This search looks for a crystal among 11 crystals of four elements whose maximum zone-centre phonon frequency without LO shift comes to 652 cm⁻¹, to within 20 cm⁻¹. Each is calculated in turn with LDA+U in SIESTA. For each candidate, volume per atom is already known from earlier calculations:

<table>
<tr><th>candidate</th><th>structure</th><th>volume per atom (Å³)</th></tr>
<tr><td>Ba2MnWO6</td><td>Fm-3m</td><td>13.32</td></tr>
<tr><td>TiSnPb2O6</td><td>Fm-3m</td><td>12.65</td></tr>
<tr><td>Ba2CdWO6</td><td>Fm-3m</td><td>14.07</td></tr>
<tr><td>CaPbC2O6</td><td>R-3</td><td>12.77</td></tr>
<tr><td>ZrTiPb2O6</td><td>I4/m</td><td>12.80</td></tr>
<tr><td>VCrCl2O2</td><td>Pmm2</td><td>15.58</td></tr>
<tr><td>AlInCu2O4</td><td>P-3m1</td><td>11.50</td></tr>
<tr><td>AlInCu2S4</td><td>P-3m1</td><td>20.10</td></tr>
<tr><td>TiPbBi2O6</td><td>R3</td><td>14.57</td></tr>
<tr><td>AlInCu2Se4</td><td>P-3m1</td><td>23.61</td></tr>
<tr><td>ZrTiPb2O6</td><td>Pmm2</td><td>13.16</td></tr>
</table>

Guide for the selection: in earlier results for crystals of four elements, volumes per atom and maximum zone-centre phonon frequencies without LO shift mostly move in opposite directions. Starting with AlInCu2Se4, the maximum zone-centre phonon frequency without LO shift comes out as 366 cm⁻¹. This lies below the target. A crystal with a smaller volume per atom is tried next: AlInCu2S4, at 20.10 Å³. The result is 466 cm⁻¹. The last two points, joined by a straight line, reach the target at volume per atom ≈ 13.57 Å³. Next Ba2MnWO6 (13.32 Å³): 835 cm⁻¹. From a linear estimate, the target lies at a volume per atom of about 16.68 Å³. VCrCl2O2 has 15.58 Å³ and yields 653 cm⁻¹. This crystal meets the target within tolerance. The search stops here.